## Finding the strain along [010] under uniaxial stress at which TaNbO5 (Pmc2_1) has the desired density

This search concerns TaNbO5 (Pmc2_1): which strain along [010] under uniaxial stress brings its density to 4.654 g/cm³, within 0.005 g/cm³? Each run is a calculation with PBE in VASP 6.6.1. Runs may be made at -1.5, -0.75, 0, +0.75 and +1.5 %. No other settings are possible.

The search begins at +0.75 %, with a result of 4.681 g/cm³. The value obtained is too high. Physically, stretching a crystal usually lowers its density. The search accordingly proceeds to +1.5 %, with a result of 4.656 g/cm³. Since this is within the tolerance, the search is closed, having taken two runs in total.